Candidates come from a set of 11 crystals that contain aluminium, and r2SCAN calculations in VASP 6.6.1 give the minimum direct gap of each in turn until one reaches 2.4 eV, within 0.1 eV.

Earlier calculations give the volume per atom of each candidate, as listed below.

| candidate | volume per atom (Å³) |
|---|---|
| Sc3AlN4 (Imm2) | 12.597 |
| Al4InN5 (R-3m) | 9.094 |
| Mg2NbAlO6 (Fm-3m) | 10.796 |
| Al5GaSb2P4 (Cm) | 23.123 |
| ScAlIn2N4 (P2/m) | 11.309 |
| BeAl2P2S (P-6m2) | 18.587 |
| YAlO3 (R-3c) | 10.088 |
| AlAgTeS (Pmm2) | 25.458 |
| Al2Ga3Sb4As (Imm2) | 27.801 |
| Al3InS6 (Cm) | 20.183 |
| AlGa5Sb6 (P3m1) | 28.960 |

For crystals that contain aluminium, earlier results indicate that the volume per atom and the minimum direct gap mostly move in opposite directions. The search therefore picks candidates by their volume per atom.

First, we calculate AlAgTeS and obtain 0.4 eV.

This is too low, so the next candidate has a smaller volume per atom: BeAl2P2S, at 18.587 Å³. It gives 1.4 eV.

A straight line through the last two results puts the target at a volume per atom of about 11.716 Å³. Of the remaining candidates, ScAlIn2N4 comes nearest (11.309 Å³) and gives 1.9 eV.

The result lies below the target. We move to a smaller volume per atom and take YAlO3 (10.088 Å³), which yields 5.7 eV.

Joining the last two results by a straight line gives a volume per atom of roughly 11.148 Å³. We take Mg2NbAlO6 (10.796 Å³), the nearest candidate left, and obtain 2.4 eV.

That identifies the crystal in question, which ends the search after five runs.